CaS (rock salt): finding the pressure that gives a chosen volume per atom

At what pressure does the volume per atom of CaS (rock salt) reach 22.02 Å³, within 0.06 Å³? Calculations with PBEsol in VASP answer this question. Calculations can be run only at the settings 0, 1, 2, 3 and 4 GPa.

We begin at 0 GPa. The result is 22.41 Å³. The value so far is too high. It is known that pressure lowers the volume per atom. The next setting is therefore 1 GPa, on the side this points to. It gives 22.06 Å³. This value is close enough to the target of 22.02 Å³. No further run is needed.